Solution sheet: effective hole mass of crystals of space group I4/mmm

Task: among 9 crystals of space group I4/mmm, find one with an effective hole mass of 1.411 mₑ, within 0.040 mₑ. Each candidate is calculated in turn with WC in SIESTA.

We already have the band gap of each candidate from earlier calculations. They are listed below.

| candidate | band gap (eV) |
|---|---|
| BaLi2Se2 | 1.6 |
| Sr2SnO4 | 2.5 |
| SiPb2O4 | 1.4 |
| Rb2CaH4 | 3.2 |
| Sr2ZrO4 | 3.1 |
| Sr2TiO4 | 2.0 |
| SrS2 | 1.3 |
| Sc2GaN3 | 0.3 |
| SrO2 | 2.8 |

The rule for crystals of space group I4/mmm is simple. A larger band gap mostly comes with a larger effective hole mass. So band gap guides the search.

1. Start with BaLi2Se2. The result is 0.532 mₑ.
2. The result is below the target. We pick a crystal with a larger band gap. This is Sr2ZrO4, at 3.1 eV. It gives 1.429 mₑ.

This is the crystal we were looking for.